## The surface energy of ZrMoN2 (P-6m2) as a function of thickness of a film with (11-20) faces

We search for the thickness of a film with (11-20) faces that brings the surface energy of ZrMoN2 (P-6m2) to 1.186 J/m² within 0.007 J/m², using PET-OMat-S in UPET 0.3.1. Runs are available at 4.5, 6, 7.5 and 9 Å and at no other setting.

At 7.5 Å, the first calculation yields 1.146 J/m². This is too low, and one run does not show which way to go, so we try 4.5 Å next. It gives 1.239 J/m². With the target between the values at 4.5 Å and 7.5 Å, we try 6 Å, between the two, and get 1.183 J/m². The result lies within the tolerance, which ends the search after three runs.